The aim is to find the share of In replaced by Al at which In5Sb2P3 (Cm) has a formation energy of −0.2017 eV/atom, within 0.0100 eV/atom. Method: PBEsol in VASP. The available settings are 0, 40, 60, 80 and 100 %, and no others can be run.

First run: 80 %, result −0.2831 eV/atom. The result is too low, and a single run cannot tell which way to move. At 60 % it is −0.2336 eV/atom. By a straight line through the last two points, the target lies at about 47 %. 40 % is the nearest setting and gives −0.1976 eV/atom. Close enough to the target. Search finished after three runs.